Finding the biaxial strain in the (0001) plane at which the minimum direct gap of MgPb2SeS2 (P-3m1) is 1.072 eV, within 0.008 eV, took several r2SCAN+rVV10 calculations in VASP, which I describe below. The settings open to us are 0, +1, +2 and +3 %, and no other values can be run.

The first setting was 0 %, with a result of 1.179 eV. Because the run at the end of the range already gave too high a value, the remaining candidates all lay on one side of it. Of those, +2 % was next, and it gave 1.069 eV.

Since this lies within the tolerance, the search was complete after two runs. Exactly 1.072 eV would lie at about +1.95 %, going by an interpolation between the runs.